At which share of Sn replaced by Zr does BaSnO3 (cubic perovskite) reach a volume per atom of 14.8 Å³, within 0.1 Å³? Rigid-ion Morse calculations in LAMMPS 22 Jul 2025 answer this. Runs are possible only at 0, 33.3, 66.7 and 100 %.

At 66.7 %: 14.5 Å³.

The value falls short of the target. A second run at 100 %, to find the direction, gives 14.8 Å³.

This meets the target: 100 % gives 14.8 Å³, after two runs.